### Setting the effective electron mass of AsI3 (R-3) by strain along [1-100] under uniaxial stress

Which strain along [1-100] under uniaxial stress gives AsI3 (R-3) an effective electron mass of 0.73 mₑ? A deviation of up to 0.01 mₑ is accepted. The effective electron mass is calculated with LDA in GPAW 26.7.0. The geometries come from an earlier relaxation with r2SCAN+D3(BJ). Only -1, 0, +1 and +2 % are open to calculation.

Start at +1 %. This gives 0.69 mₑ.

The result lies below the target. Which way to move is not yet clear, so a second run follows at 0 %. It gives 0.65 mₑ.

By a linear estimate, the target lies at about +2.0 %. The closest available setting is +2 %, and it gives 0.73 mₑ.

This is within the tolerance. The search ends.